I looked for a crystal among 13 crystals of the Cu3Au type with a maximum zone-centre phonon frequency without LO shift of 177.31 cm⁻¹ within 5.00 cm⁻¹, calculating one candidate at a time with PET-OMat-S in UPET 0.3.1.

For every candidate, the mean atomic mass is known in advance:

```
candidate,mean atomic mass (u)
Zr3Ag,95.4
Mg3Zn,34.6
AuPt3,195.6
Fe3Ge,60.0
V3Zn,54.6
TiGa3,64.3
Fe3Pd,68.5
MnZn3,62.8
CaPb3,165.4
FeAu3,161.7
Ag3Sb,111.3
Co3Pt,93.0
TaIr3,189.4
```

Earlier results for crystals of the Cu3Au type point to a rule that holds for most of them: a higher mean atomic mass goes with a lower maximum zone-centre phonon frequency without LO shift. The candidates were picked on that basis.

The search begins with Ag3Sb, whose maximum zone-centre phonon frequency without LO shift is 128.04 cm⁻¹. Since the value is too low, the next choice is MnZn3, whose mean atomic mass is lower at 62.8 u. The result is 253.48 cm⁻¹. A linear estimate through the last two results puts the mean atomic mass at about 92.3 u. The nearest remaining crystal, Co3Pt at 93.0 u, gives 215.42 cm⁻¹. Above the target. Zr3Ag has a higher mean atomic mass, 95.4 u, and gives 185.01 cm⁻¹. The search is done and did not find the crystal. Judging from the rule and the four runs made, it should have a mean atomic mass between 95.4 u and 111.3 u, and none of the candidates not yet tried lies between those values. Of what was computed, Zr3Ag came closest at 185.01 cm⁻¹.